### Worked example: the biaxial strain in the (0001) plane at which CdSnSb2 (R3m) reaches a given volume per atom

At what biaxial strain in the (0001) plane does the volume per atom of CdSnSb2 (R3m) reach 33.723 Å³, to within 0.090 Å³? We answer this with calculations using PBEsol in VASP. It should be borne in mind that the computations are limited to -4.5, -3, -1.5 and 0 %.

A first calculation at 0 % yields 34.375 Å³.

Our value is too high at this stage. Since stretching a crystal usually gives it more volume, the next setting to try is -3 %, and it gives 33.208 Å³.

The straight line through the last pair of points crosses the target at about -1.7 %, so the next run is at -1.5 %, the nearest setting. It yields 33.780 Å³.

This lies within the tolerance, so we are finished after three runs.

The table that follows lists each run in turn, in the order in which it was made.

```
strain (%)  volume per atom (Å³)
0                         34.375
-3                        33.208
-1.5                      33.780
```